A target electron affinity among films that contain arsenic

We calculate the electron affinity of 10 films that contain arsenic one by one with PBEsol+D3(BJ) in SIESTA until one reaches 4.56 eV within 0.03 eV. Before these calculations, the crystal structures are relaxed with PBE.

The table below collects the band gap of every candidate from earlier calculations.

| candidate | crystal structure | film | band gap (eV) |
|---|---|---|---|
| Al3Ga2Sb4As(11-20) | R3m | 4.3 Å | 1.4 |
| Al3GaAs3P(010) | Cm | 10.0 Å | 0.8 |
| In5As2P3(11-20) | R3m | 8.6 Å | 1.1 |
| B2SbAs(11-20) | P3m1 | 7.1 Å | 0.8 |
| Ga3Sb2As(010) | Imm2 | 12.9 Å | 0.4 |
| AlInAs2(11-20) | R3m | 4.2 Å | 1.8 |
| MgSnAs2(110) | I-42d | 8.7 Å | 0.9 |
| GaInAsP(11-20) | R3m | 6.2 Å | 0.5 |
| AlAs(110) | zinc blende | 16.2 Å | 1.0 |
| GaIn2SbAs2(010) | Imm2 | 19.6 Å | 0.3 |

Earlier results establish a rule that holds for films that contain arsenic: as the band gap rises, the electron affinity mostly falls. This rule steers the search.

The first candidate is AlAs(110), and its electron affinity comes out as 4.28 eV. To bring the result up, we take a crystal with a smaller band gap, namely GaInAsP(11-20) at 0.5 eV. Its result is 4.55 eV. With this value within the tolerance, the search has found its crystal after two runs.